## Finding the biaxial strain in the (001) plane that gives BN (zinc blende) a chosen strain normal to the plane

The question here is at which biaxial strain in the (001) plane the strain normal to the plane of BN (zinc blende) reaches -0.6 %, within 0.1 %. We answer it with MACE-MPA-0 calculations in MACE. The list of possible settings is short: -2, -1, +1 and +2 %. Nothing outside that list can be run.

The first run is at +2 %, and it gives -1.2 %. The value so far is too low. We know that a crystal that is stretched in a plane usually gets thinner across it, so the next setting should be on the side this points to. That is -1 %, and it gives 0.5 %. From the last two runs, a linear estimate says about +0.9 %. We go to +1 %, as close as we can get, and the result is -0.6 %. That is within the tolerance, and the search stops after three runs.

To keep track, this is the full list of runs, in the order they were done.

```
strain (%),normal strain (%)
2,-1.2
-1,0.5
1,-0.6
```